Finding the strain along [010] under uniaxial stress at which Co2CuRu (Imm2) reaches a given net spin moment per atom

Consider Co2CuRu (Imm2). Calculations with PBEsol in VASP are used to find the strain along [010] under uniaxial stress at which its net spin moment per atom equals 0.66 μB, to within 0.01 μB. Only the settings -4.5, -3, -1.5 and 0 % are open to calculation, so the search proceeds over this list alone.

The first run, at −3 %, gives 0.69 μB. That lies too high, but with only one result we cannot yet tell which way to move. A second run at −4.5 % gives 0.66 μB. This is within the tolerance of the target, so the search ends here.